## Determination of the pressure at which InCd2SbO2 (I4/mmm) attains a target lattice parameter c

For InCd2SbO2 (I4/mmm), the pressure giving a lattice parameter c of 11.4310 Å, with a tolerance of 0.0200 Å, was searched for. The calculations were carried out at the WC level using SIESTA 5.4.2. No runs can be carried out except at 0, 2.5, 5 and 7.5 GPa.

A first calculation was made at 0 GPa, yielding 11.7625 Å. So far the result is too high. It is known that pressure usually shortens the lattice parameters. Accordingly, 2.5 GPa is chosen as the next setting, and 11.5953 Å is obtained. According to a straight line through the last two runs, the target lies at about 5.0 GPa. The closest setting available, 5 GPa, gave 11.4344 Å. The target of 11.4310 Å is thus met within the tolerance, and the search is ended after three runs.